The aim is to find which of 10 crystals that contain gallium has a band gap of 0.79 eV, within 0.10 eV. The band gap is calculated for one candidate at a time with PBEsol in SIESTA 5.4.2. Before the present calculations, each structure was relaxed with r2SCAN. For each candidate, the mean atomic mass is available in advance:

| candidate | mean atomic mass (u) |
|---|---|
| ScAl2GaO6 (P-3m1) | 26.46 |
| Y3Ga2InN6 (Cm) | 50.42 |
| Al2GaInSb4 (Cm) | 90.69 |
| BaZrGa2O6 (P4/mmm) | 46.40 |
| Ga2InAsN2 (P3m1) | 59.53 |
| Mg2GaAgSe4 (Pmn2_1) | 67.76 |
| Mg4Ga2Ag2Se7S (Pm) | 64.83 |
| Ga7Sb6As (R3m) | 92.40 |
| Ga2SiGeO7 (Cm) | 32.01 |
| Ba2GaOsO6 (Fm-3m) | 63.06 |

The candidates are crystals that contain gallium. For such crystals that contain gallium, earlier results link a higher mean atomic mass with a smaller band gap in most cases. The choice relies on this link.

1. The first calculation, for Ga2SiGeO7, yields a band gap of 2.70 eV.
2. The result is too high, so the next candidate has a higher mean atomic mass: Mg2GaAgSe4, at 67.76 u. It gives 1.56 eV.
3. Joining the two most recent results by a straight line indicates a mean atomic mass of about 91.91 u. Among those left, Ga7Sb6As (92.40 u) lies nearest and gives 0.00 eV.
4. The result is too low, so the next candidate has a lower mean atomic mass: Al2GaInSb4, at 90.69 u. It gives 0.40 eV.

No remaining candidate has a mean atomic mass between 67.76 u and 90.69 u, which is where the results and the search rule place the wanted crystal. The search therefore ends without a match after four runs. Of the crystals computed, Al2GaInSb4 came closest, with 0.40 eV.